Which strain along [0001] under uniaxial stress gives MgGeN2 (R-3m) a longitudinal speed of sound of 8.63 km/s, allowing 0.01 km/s? The answer comes from calculations with PBEsol, run in Quantum ESPRESSO. Runs can only be done at -0.8, 0, +0.8 and +1.6 %. Nothing in between is available.

The search begins at 0 %, with a result of 8.56 km/s. With the value too low and no trend from one run, the next calculation at +1.6 % gives 8.40 km/s.

Joining the last two results by a straight line gives about -0.70 % for the target. At -0.8 %, the nearest setting, the result is 8.63 km/s. This meets the tolerance, which ends the search after three runs.